**The mean nearest-neighbour distance of Ni2Si (antifluorite) as a function of thickness of a film with (111) faces**

The question is this. At which thickness of a film with (111) faces does the mean nearest-neighbour distance of Ni2Si (antifluorite) reach 2.2442 Å, within 0.0010 Å? We answer it with calculations using PBEsol in VASP. Not every setting can be computed. The runs are limited to 6.1, 9.1, 12.1 and 15.2 Å.

Our first run is at 15.2 Å. It yields 2.2542 Å.
The first setting tried was the outermost one available. The value it produced was too high. Only one direction is left open. The next run uses 12.1 Å and returns 2.2472 Å.
The direction was right and the step too short. A run further on, at 9.1 Å, gives 2.2446 Å.
The result lies within the tolerance, so no further runs are needed.